Task: among 9 crystals with the rock-salt structure that contain nitrogen, identify one whose density is 15.208 g/cm³ to within 0.400 g/cm³. The density is obtained with r2SCAN calculations in VASP, one crystal at a time. The candidates are listed below with their mean atomic mass, which is known beforehand.

```
candidate  mean atomic mass (u)
ZrN                          53
CeN                          77
MoN                          55
YN                           51
CrN                          33
LuN                          94
WN                           99
ScN                          29
TaN                          97
```

Earlier results suggest that, for crystals with the rock-salt structure that contain nitrogen, a higher mean atomic mass usually comes with a higher density, so we choose accordingly.

The first candidate is CrN. Its density comes out at 5.952 g/cm³.

The value is too low. Moving to a higher mean atomic mass, LuN (94 u) gives 11.709 g/cm³.

Too low, so WN is tried next, with its higher mean atomic mass of 99 u. Result: 16.048 g/cm³.

From the last two results, a straight line places the target at about 98 u in mean atomic mass. We take TaN (97 u) and obtain 15.161 g/cm³.

This crystal therefore meets the requirement, which ends the search.